Using LDA in Elk 10.4.9, we look for the pressure at which CaAg2S2 (P-3m1) reaches a refractive index at 589 nm of 3.19, allowing 0.01 either way. The structures used here come from an earlier relaxation with HSE06. The available settings are 0, 5, 10 and 20 GPa, and no others can be run.

We start at 10 GPa and get 3.10.

The value is too low, but one run does not show the direction. We try 5 GPa next and get 3.04.

The last two runs, joined by a straight line, point to about 17.5 GPa. So we take 20 GPa, the closest available setting, which gives 3.19.

The target of 3.19 is met within the tolerance, and the search ends here.